At which biaxial strain in the (001) plane does the band gap of WMoO6 (Fm-3m) come to 1.047 eV, within 0.008 eV? Calculations with HSE06 in VASP answer this. Structures: relaxed in advance with PBEsol, not with the method used for these values. The set of permitted settings is 0, +1, +2 and +3 %. Runs outside this set are not possible.

Starting at 0 %, the calculation gives 1.083 eV.

The extreme setting used first gave a value above the target, so the search continues on one side only, with +1 %. The result is 1.041 eV.

The target of 1.047 eV is met within tolerance, and the search stops here.